At which pressure does the lattice parameter b of ZrTiTa2Si2 (Amm2) come to 3.5610 Å? The tolerance is 0.0040 Å. To answer this, I ran PET-MAD-S 1.6 calculations in UPET. The calculations can only be done at 0, 3, 6, 9 and 12 GPa.

A first run is made at 0 GPa. It gives 3.6150 Å. So far the result is too high. Since pressure usually shortens the lattice parameters, the next setting should be 6 GPa. The run with 6 GPa gives 3.5796 Å. The last two runs define a straight line. This line reaches the target at roughly 9.2 GPa. The run at the nearest setting, 9 GPa, gives 3.5619 Å. The target of 3.5610 Å is met within the tolerance. The search took three runs.

The following table gives each run in the order of calculation.

| pressure (GPa) | b (Å) |
|---|---|
| 0 | 3.6150 |
| 6 | 3.5796 |
| 9 | 3.5619 |